Search over 12 crystals that contain aluminium. Target formation energy: −0.192 eV/atom within 0.030 eV/atom. Each candidate is a separate PBE calculation in SIESTA 5.4.2.

Earlier calculations give the volume per atom for every candidate. These values are listed here.

```
candidate       structure  volume per atom (Å³)
Al3CuAg3Pt           P4mm                 15.84
Hf4ZnAlGa5Ag          P-1                 17.34
TiNbAl3Co            Amm2                 15.14
La2AlAgAu4           R-3m                 22.33
LaAl2Ge2            P-3m1                 23.02
TiAlPtRu             P4mm                 14.77
TiAlRu2           Heusler                 14.18
AlGaS3                 Cm                 19.93
NaAlSi             P4/nmm                 21.01
Al2GaIn3Sb3As3         Cm                 30.13
TaVAl2O8               Cm                 11.61
Al4Ga3As6P             Cm                 23.50
```

Guide for this search: among crystals that contain aluminium, those with a larger volume per atom mostly have a higher formation energy. This comes from earlier results.

Candidate 1 is TaVAl2O8. The calculated formation energy is −2.785 eV/atom. That is too low. Next comes a crystal with a larger volume per atom: Al2GaIn3Sb3As3, at 30.13 Å³. It gives −0.174 eV/atom. The target was −0.192 eV/atom. This crystal meets it. No further candidates are needed.